This section determines, by HSE06 calculations in the unnamed plane-wave code, the biaxial strain in the (10-10) plane that brings the minimum direct gap of LaCuO2 (R-3m) to 3.987 eV within 0.005 eV. The set of permitted settings is restricted to -1.6, -0.8, 0, +0.8 and +1.6 %.

At 0 % the calculation yields 3.969 eV. This is too low. A single run does not show the direction of change, so a second run is made at −0.8 %, giving 3.933 eV. Wrong direction. Next run at +0.8 %, on the opposite side: 3.988 eV. With this result the target of 3.987 eV is reached within the tolerance, and the search stops.

The table gives every run in order of execution.

| strain (%) | minimum direct gap (eV) |
|---|---|
| 0 | 3.969 |
| −0.8 | 3.933 |
| 0.8 | 3.988 |